Which of 11 crystals of space group C2/m has a volume per atom of 24.5 Å³, within 0.4 Å³? To find out, we calculate the volume per atom with MACE-MPA-0+D3(BJ) in MACE, one candidate at a time. Here is the known mean atomic mass for each candidate:

| candidate | mean atomic mass (u) |
|---|---|
| ZrHf2TiS8 | 63 |
| ZrSn2S6 | 58 |
| AlCuBr4 | 68 |
| Sc2O3 | 28 |
| TiSn2S6 | 53 |
| Y2InN3 | 56 |
| BaSnP2O8 | 37 |
| TiGe3O8 | 33 |
| HfSn2S6 | 68 |
| Sc3GaIn2N6 | 43 |
| YTaO4 | 56 |

Among crystals of space group C2/m, a higher mean atomic mass has mostly gone together with a larger volume per atom in earlier results. That helps decide which candidate to try. The first candidate is Sc2O3, with a volume per atom of 12.1 Å³. That is too low, so the next pick has a higher mean atomic mass: ZrSn2S6, at 58 u. It gives 22.2 Å³. On a straight line through the last two results, the target falls at a mean atomic mass of about 65 u. So we try ZrHf2TiS8, the closest one left at 63 u, and get 21.1 Å³. ZrHf2TiS8 breaks the rule of thumb. Its result lies further from the target, which shows that the mean atomic mass alone does not decide the outcome. Since the value falls short, we look for a higher mean atomic mass and choose AlCuBr4, with 68 u. Its result is 24.6 Å³. This is the crystal we were looking for.